# Screening crystals of four elements for a target band gap

The goal was to identify which of 11 crystals of four elements has a band gap of 0.956 eV to within 0.060 eV. For this purpose, the band gap was calculated with PBE in GPAW 26.7.0, one candidate after another. The structures entering the calculations were taken from an earlier relaxation with PBEsol.

The mean atomic mass of each candidate is already known and is listed in the following table.

```
candidate,mean atomic mass (u)
Na6InAuS4 (R-3),48.16
Na2Zn2CS (P4mm),36.80
CaTi2PbO6 (I-42m),43.90
ZrTiSn2O6 (P4/mmm),47.25
TaNbSe8I (I422),93.87
MnFeCoPd (Pmmm),69.03
HfNiSiGe (Pmn2_1),84.47
Al4SbAsP2 (Cm),45.82
TaWCN (Pmm2),97.70
Ga5SbAs2P2 (Cm),68.22
SrSnBi2O6 (Fm-3m),72.03
```

For crystals of four elements, a higher mean atomic mass has mostly been found alongside a smaller band gap in earlier results, which informed the order in which candidates were examined. We began with Ga5SbAs2P2, for which the calculation yields 0.602 eV. The value falls short of the target, and we therefore selected ZrTiSn2O6, whose mean atomic mass of 47.25 u is lower. Its calculation gives 1.550 eV. As the value lies above the target, the search continued with Na6InAuS4, which has a higher mean atomic mass of 48.16 u and gives 0.967 eV. The crystal thus meets the target of 0.956 eV within the tolerance and is the one the search was aimed at.